The question is simple: for which share of F replaced by H does the median optical transition energy of CaF2 (fluorite) come to 6.2 eV, within a margin of 0.1 eV? Calculations with TM in VASP supply the answer. Only certain settings are open to the calculations here, namely 0, 37.5, 50, 87.5 and 100 %.

At 37.5 %, the starting point, the result is 9.5 eV.

So far the value is too high, and with a single run there is no telling which direction helps. At 50 %, the second run gives 8.8 eV.

A linear estimate from the last two runs points to roughly 96 %, so the next run is at 100 %, the nearest available, giving 6.2 eV.

Close enough to the target of 6.2 eV, that result ends the search.